Task: find the pressure at which the density of Ca (fcc) reaches 1.71 g/cm³, within 0.02 g/cm³. Calculations with PBE in GPAW 26.7.0 answer this. Only the following settings are available for runs: 0, 1, 2 and 4 GPa.

A first calculation at 0 GPa yields 1.58 g/cm³. Pressure raises the density. As the value is too low, 2 GPa is the next setting to try. It gives 1.74 g/cm³. The runs at 0 GPa and 2 GPa bracket the target. At 1 GPa, between them, the result is 1.66 g/cm³. Look at 1 GPa and 2 GPa. No other setting lies between them. The target of 1.71 g/cm³ falls between their results. But both results miss the tolerance. So the search ends with 2 GPa as the closest, at 1.74 g/cm³. Drawing a straight line between the two results gives about 1.6 GPa.